This memo records a search for the pressure at which Co2Pt3Si10 (I4/mmm) reaches a change in volume per atom of -1.7 %, give or take 0.1 %. All runs use PBEsol in CP2K. The settings open to me are 1.5, 3, 4.5 and 6 GPa. Nothing in between can be run.

My first setting was 1.5 GPa, which gives -0.9 %. The first run was at the end of the setting range, and its value was too high. With only one direction left, I moved to 4.5 GPa, which gave -2.5 %.

The straight line through the last two results meets the target at about 3.0 GPa. At 3 GPa, the closest setting, the result is -1.7 %. That meets the target within tolerance. I ended the search after three runs.